The search covers 14 crystals of space group P312, with a shear modulus of 24.62 GPa, within 5.00 GPa, as the aim. One candidate at a time is calculated with PET-MAD-S 1.6 in UPET.

Earlier calculations give the formation energy of each candidate, as listed in the table below.

```
candidate,formation energy (eV/atom)
Ta6CN2,-0.95
NbAl10W,-0.21
LiZnAlF6,-3.31
Al10WMo,-0.22
BaLiGaF6,-3.46
Ta6C2N,-0.82
Ti6VW3Si6,-0.68
V6CN2,-0.95
Nb6CN2,-0.91
NaCaLaCl6,-2.57
BaNaGaF6,-3.42
NaCaLaBr6,-2.27
BaGaCuF6,-2.95
Ti6V3WSi6,-0.77
```

The choice is guided by earlier results for crystals of space group P312, in which the shear modulus is mostly higher where the formation energy is higher.

1. The search starts with LiZnAlF6, which gives 49.94 GPa.
2. Too high. Moving to a lower formation energy, the next candidate is BaLiGaF6 (-3.46 eV/atom), which gives 22.19 GPa.

This crystal matches the target, and the search ends here.